This search covers 11 crystals that contain caesium. The goal is a band gap of 9.861 eV within 0.200 eV, and we calculate candidates one at a time using PBE0@PBE in GPAW. Before these calculations, all structures were relaxed with PBE. Below is the mean atomic mass for all candidates, known before the search starts.

<table>
<tr><th>candidate</th><th>structure</th><th>mean atomic mass (u)</th></tr>
<tr><td>CsSrF3</td><td>cubic perovskite</td><td>55.5</td></tr>
<tr><td>Cs2NaYF6</td><td>Fm-3m</td><td>49.2</td></tr>
<tr><td>Cs2HgO2</td><td>I4/mmm</td><td>99.7</td></tr>
<tr><td>CsK3I2Br2</td><td>I4/mmm</td><td>83.0</td></tr>
<tr><td>CsSnPbI5</td><td>Fmmm</td><td>136.7</td></tr>
<tr><td>Cs2SnPbI6</td><td>P4/mmm</td><td>135.3</td></tr>
<tr><td>Cs4TaBiCl12</td><td>R-3m</td><td>74.8</td></tr>
<tr><td>Cs2CdCl4</td><td>I4/mmm</td><td>74.3</td></tr>
<tr><td>CsAgAuCl3</td><td>Ama2</td><td>90.7</td></tr>
<tr><td>CsLiH4SO5</td><td>Cm</td><td>21.3</td></tr>
<tr><td>Cs2BrCl</td><td>R-3m</td><td>95.3</td></tr>
</table>

Among crystals that contain caesium, a higher mean atomic mass has mostly gone with a smaller band gap in earlier results. We use that to guide the choice.

To start, we calculate Cs2BrCl and get 6.330 eV.

Below the target. Cs2NaYF6 has a lower mean atomic mass, 49.2 u, and gives 9.818 eV.

So this is the one, and no further candidates need checking.